The question here is which pressure gives Pt (fcc) a lattice parameter a of 3.8899 Å, within 0.0030 Å. It is answered by a series of r2SCAN calculations in VASP. Calculations are available only at the settings 0, 3, 6 and 12 GPa.

The search begins at 3 GPa, where the result is 3.9294 Å.
At this stage the value was too high. It is known that pressure usually shortens the lattice parameters. The search therefore turned to 12 GPa, and the result was 3.8919 Å.
The result falls within the tolerance, which ends the search after two runs.